**Tuning the mean nearest-neighbour distance of C (single layer) through the biaxial strain in its plane**

Using CHGNet 0.3.0 in the chgnet package, we search for the biaxial strain in its plane at which the mean nearest-neighbour distance of C (single layer) equals 1.4316 Å to within 0.0010 Å. The only settings at which we can run the calculation are -1, -0.5, 0, +0.5 and +1 %.

Starting at 0 %, we obtain 1.4250 Å. So far the result is too low. Physics tells us that stretching a crystal usually moves its atoms apart, and following that hint we move to +0.5 %, where the value comes out at 1.4320 Å. The result therefore lies close enough to the target of 1.4316 Å, and we stop after two runs. By interpolation between the runs, we can place the exact value of 1.4316 Å at roughly +0.471 %.